Which of 13 crystals of three elements has an effective hole mass of 0.73 mₑ, within 0.09 mₑ? To answer this, the effective hole mass is calculated for one candidate at a time with PBE in VASP 6.6.1. Earlier calculations give the minimum direct gap of each candidate, as listed below.

| candidate | minimum direct gap (eV) |
|---|---|
| Mg3Sc2N4 (C2/c) | 1.799 |
| Zn2GeO3 (P3m1) | 1.017 |
| Si3Ge2O10 (C2) | 4.399 |
| SrCN2 (R-3m) | 4.165 |
| Ga8As7P (Pm) | 0.295 |
| ZrMo2O8 (C2/c) | 2.968 |
| HfSnS4 (Imma) | 0.350 |
| Sc3Al2N5 (Immm) | 1.060 |
| Na3I2Br (P-3m1) | 3.362 |
| Al3BiSb2 (I-4m2) | 0.615 |
| CdSnF4 (R-3m) | 3.176 |
| TiGeO3 (Amm2) | 2.357 |
| SrPbO3 (Cmcm) | 0.776 |

Previous results show a trend within crystals of three elements: a larger minimum direct gap mostly goes with a larger effective hole mass. The search uses this to choose.

The first candidate is Si3Ge2O10, with a calculated effective hole mass of 2.34 mₑ.

A smaller minimum direct gap is needed after this high result, and Mg3Sc2N4, at 1.799 eV, is calculated next, giving 0.52 mₑ.

Joining the last two results by a straight line gives a minimum direct gap of roughly 2.099 eV for the target. With a minimum direct gap of 2.357 eV, TiGeO3 is the closest of those left, and its result is 0.76 mₑ.

That crystal meets the target of 0.73 mₑ, and the search stops here.